### Locating the biaxial strain in the (001) plane at which MoSnO5 (P2_1/m) attains a prescribed density

For MoSnO5 (P2_1/m), the aim is to find the biaxial strain in the (001) plane at which the density comes to 5.48 g/cm³ within 0.01 g/cm³. Calculations with rev-vdW-DF2, carried out in VASP, settle the matter. The calculations, however, can be carried out only at the settings -0.8, 0, +0.8 and +1.6 %, and the answer must therefore be sought among these values.

The first run, at 0 %, gives 5.52 g/cm³. It is known that stretching a crystal usually lowers its density. With the current value too high, this fixes the side on which the search must continue, and the run with +0.8 % returned 5.48 g/cm³. This lies within the tolerance, and the search ends here.